# Selecting from films with (110) faces by electron affinity

This search covers 9 films with (110) faces. We seek an electron affinity of 3.575 eV within 0.060 eV. Each candidate is calculated in turn with HSE06@PBE in GPAW. All geometries had been optimized with r2SCAN before this work.

For each candidate, the band gap is known from earlier calculations. The values are as follows.

```
candidate     crystal structure    film  band gap (eV)
AlAs(110)           zinc blende  12.1 Å            1.7
MgTe2(110)                 Pa-3   7.4 Å            1.6
BaWO4(110)             I4_1/amd   5.7 Å            6.2
LiGaSe2(110)              I-42d   6.2 Å            3.3
LiCl(110)             rock salt  14.3 Å            6.4
CaC2(110)                I4/mmm  16.2 Å            2.7
BeS(110)            zinc blende  15.5 Å            3.8
ZrSiO4(110)            I4_1/amd   9.4 Å            6.3
PbSe(110)             rock salt   8.6 Å            1.7
```

For films with (110) faces, band gap and electron affinity mostly move in opposite directions in earlier results. A larger band gap therefore suggests a smaller electron affinity. The first candidate is ZrSiO4(110). Its electron affinity comes out at 2.742 eV. Below the target, the search moves to a smaller band gap and takes BeS(110) (3.8 eV). This gives 3.291 eV. The last two results suggest, by a linear estimate, a band gap of about 2.5 eV. CaC2(110) is closest among those left, at 2.7 eV. It yields 3.089 eV. The value for CaC2(110) moved away from the target. Thus band gap is not the only factor. We go on. Since the value is too low, we try MgTe2(110). Its band gap of 1.6 eV is smaller. The result is 3.570 eV. This crystal matches the target of 3.575 eV. No further candidates are needed.